This section searches 13 crystals that contain niobium for one with a formation energy of -0.26 eV/atom, to within 0.06 eV/atom. Candidates are calculated one at a time with PBEsol in GPAW. Earlier calculations give the mean nearest-neighbour distance for each candidate, as shown in the following table.

| candidate | structure | mean nearest-neighbour distance (Å) |
|---|---|---|
| Nb2Co5Ir | Amm2 | 2.49 |
| Nb2PtRu | P4/mmm | 2.75 |
| NbMnGe | P-62m | 2.48 |
| TaNbN2 | P321 | 2.07 |
| Ta2Nb | P-3m1 | 2.82 |
| Nb2WCN2 | P3m1 | 2.19 |
| TaNb2CN2 | I4mm | 2.16 |
| MgNb3 | Fm-3m | 2.85 |
| NbInO4 | P2/c | 1.95 |
| NbRh3 | Cu3Au type | 2.72 |
| HfNb3Si4 | Pmmn | 2.60 |
| ZrNb2 | I4/mmm | 2.83 |
| NbAl10Mo | P312 | 2.76 |

Earlier results for crystals that contain niobium indicate that a larger mean nearest-neighbour distance mostly goes together with a higher formation energy. The choice of candidates was based on this.

The search begins with NbRh3, for which the calculation gives -0.55 eV/atom. As this is below the target, the next candidate is MgNb3, whose mean nearest-neighbour distance of 2.85 Å is larger. Its calculation yields 0.31 eV/atom. By a linear estimate from the last two runs, the target lies at a mean nearest-neighbour distance of about 2.76 Å. The calculation for the nearest remaining candidate, NbAl10Mo with 2.76 Å, gives -0.23 eV/atom. This value meets the target within the tolerance, so this crystal is the one being looked for.